**WMo3S8 (Pmm2): finding the biaxial strain in the (010) plane that gives a chosen band gap**

The task is to find the biaxial strain in the (010) plane that gives WMo3S8 (Pmm2) a band gap of 0.62 eV, to within 0.01 eV. The band gap is calculated with rev-vdW-DF2 in CP2K 2026.2. The crystal structures had been relaxed beforehand with a different method, PBE+D3(BJ). The available runs are limited to -1, 0, +1 and +2 %.

At -1 %, the calculation yields 0.79 eV. With the first run at the edge of the range and its value too high, one side of the range is closed. The next run is at +1 %. Its value is 0.74 eV. The direction was right, but the step was too short. At +2 %, further along, the value is 0.62 eV. This value is close enough to the target of 0.62 eV. No further run is needed.